Tuning the transverse strain of GeSnO4 (Cmmm) by strain along [010] under uniaxial stress

Runs with r2SCAN in VASP 6.6.1 are used to find the strain along [010] under uniaxial stress at which GeSnO4 (Cmmm) reaches a transverse strain of -0.13 %. A deviation of up to 0.02 % is accepted. The settings available for runs are -1.5, -0.75, +0.75 and +1.5 %, and no others.

A run at -0.75 % comes first. It gives 0.08 %. The current value is too high. The next setting follows from physics, because a crystal that is stretched in one direction usually shrinks across it. We choose +0.75 %. It yields -0.07 %. Drawing a straight line through the last two results gives about +1.35 %. The nearest setting we can use is +1.5 %. There the value is -0.14 %. With -0.14 % at +1.5 %, the target is met after three runs.